Which biaxial strain in the (001) plane gives SrCu2O2 (I4_1/amd) a density of 5.26 g/cm³, within 0.01 g/cm³? We address this with PET-OMat-S calculations in UPET 0.3.1. Calculations are available only at 0, +1, +2 and +3 %.

We begin with 0 %, which gives 5.46 g/cm³.

The current result is too high. It is known that stretching a crystal usually lowers its density. This points to +1 %, which yields 5.39 g/cm³.

Fitting a straight line to the last two points gives roughly +2.9 %. The nearest setting we can use is +3 %. It returns 5.26 g/cm³.

The search is complete after three runs, as this result lies within the tolerance.